### A search through crystals of space group P4/mmm that contain molybdenum for a specific formation energy

The question is which of 11 crystals of space group P4/mmm that contain molybdenum has a formation energy of -0.173 eV/atom, within 0.020 eV/atom. The formation energy is calculated with PET-OMat-S in UPET, one candidate at a time.

The mean atomic mass is already known for every candidate, as listed below.

```
candidate  mean atomic mass (u)
TiAl2Mo                      49
WMoGe4                       95
TaMoN2                       76
NbMo3N4                      55
ZrMoN2                       54
TiAl5WMo                     58
Cr5Mo3                       68
Nb5WMo4                     103
Ni3PtMo4                     94
TiMo3                        84
NbMo3                        95
```

A rule of thumb from earlier work on crystals of space group P4/mmm that contain molybdenum: where the mean atomic mass is higher, the formation energy is mostly higher. This guides the choice here. For NbMo3, the first one tried, the formation energy is -0.067 eV/atom. We are above the target, so I chose TiMo3, which has a lower mean atomic mass (84 u). The calculation gives -0.099 eV/atom. Fitting a straight line to the last two results gives a mean atomic mass of about 59 u. The remaining candidate closest to that is TiAl5WMo (58 u), and it comes out at -0.170 eV/atom. So this crystal is the one, found after three runs.